We want the share of O replaced by S at which MgAl2O4 (Cmcm) has a gap between filled and empty levels of 8.013 eV, give or take 0.040 eV. To find it we run DD-r2SCANH calculations with the unnamed plane-wave code. The starting point is a set of structures relaxed with HSE06, a different method from the one behind these results. Now, runs can be done at 0, 2.5, 4.17 and 6.25 %, but not at any other setting.

Beginning at 6.25 %, the result is 7.328 eV. An extreme setting was tried first, and its value is too low. The search therefore moves to the remaining side, starting with 4.17 %, which yields 8.023 eV.

So we have hit the target of 8.013 eV within the tolerance, and it took two runs in total. Interpolated between the runs, the setting for exactly 8.013 eV would be about 4.20 %.